## Searching crystals that contain cadmium for a wanted shear modulus

I want to find which of 14 crystals that contain cadmium has a shear modulus of 19.57 GPa, within 0.90 GPa. I calculate the shear modulus one candidate at a time with SevenNet-0 in SevenNet. Below is the volume per atom of each candidate, taken from earlier calculations.

```
candidate          structure  volume per atom (Å³)
CsCdBr3     cubic perovskite                35.438
Ba4ZnCdSn2              R-3m                37.988
Cd4Ag5                I4/mmm                19.473
Cd2SbBr                 P3m1                36.190
CdF2                fluorite                13.738
Cd4TeSeS2               Amm2                29.529
Cd4TeSeS2                 Cm                29.490
MgCdPt4                  P-6                16.471
Cd4Te2SeS                 Pm                32.092
CdSiP2                 I-42d                21.675
Mg2Zn3CdO6                C2                13.068
Hf5Cd                  P-62m                22.106
MgCd2Cu3P4             P-42m                18.594
RbCdBr3     cubic perovskite                34.660
```

I rely on a trend seen in earlier results for crystals that contain cadmium: those with a larger volume per atom mostly have a lower shear modulus.

The first candidate is Cd4TeSeS2 (Cm), and its shear modulus comes out as 12.05 GPa. To bring the value up I go to a smaller volume per atom: Hf5Cd at 22.106 Å³ gives 6.26 GPa. The rule of thumb fails for Hf5Cd: the result moved away from the target. Clearly the volume per atom is not all that matters. I keep searching. To bring the value up I go to a smaller volume per atom: Mg2Zn3CdO6 at 13.068 Å³ gives 37.33 GPa. The last two results define a straight line that reaches the target at a volume per atom of about 18.234 Å³. Of the candidates not yet calculated, MgCd2Cu3P4 (18.594 Å³) is closest, and its result is 19.54 GPa. This crystal meets the target within the tolerance, and I stopped after four runs.